## Setting the lattice parameter a of In2TeSe (single layer) by share of Se replaced by S

At which share of Se replaced by S does the lattice parameter a of In2TeSe (single layer) reach 4.1251 Å, within 0.0040 Å? PBEsol calculations in SIESTA 5.4.2 are used to find out. Runs are available only at 0, 33.3, 66.7 and 100 %.

Run 1 at 33.3 %: 4.1476 Å. Above target. A second point at 66.7 % is needed to see the direction and gives 4.1226 Å. The result matches the target of 4.1251 Å within the tolerance, so the search stops after two runs. Linear interpolation between the runs places the exact value of 4.1251 Å at about 63.4 %.